## Tuning the density of Ta3N5 (Cmcm) by biaxial strain in the (001) plane

To find the biaxial strain in the (001) plane that gives Ta3N5 (Cmcm) a density of 10.20 g/cm³ (within 0.01 g/cm³), we ran a series of CHGNet 0.3.0+D3(BJ) calculations in the chgnet package. Only the settings -3.6, -2.4, -1.2 and 0 % can be used here, so any value in between has to be judged from these runs.

Run 1 is at -1.2 % and yields 10.03 g/cm³.

At this point the result is too low. It is known that stretching a crystal usually lowers its density. Following that, the next run uses -3.6 %, and the value there is 10.20 g/cm³. This falls inside the tolerance, so no further runs are needed. In total the search took two runs.